To find the biaxial strain in the plane normal to [111] at which BAs (zinc blende) has a pressure of 3.2 GPa (within 0.5 GPa), I ran PBEsol calculations in the unnamed code. Runs are restricted to the following settings: -1.32, -0.28, +2.29 and +2.99 %.

I started at -0.28 %, which gives 0.7 GPa. So far the value is too low. The next setting follows from the fact that stretching a crystal lowers the pressure in it, which points to -1.32 %. Its result is 3.5 GPa. That is within the tolerance, so the search stops here. Interpolated, the exact target of 3.2 GPa corresponds to about -1.209 %.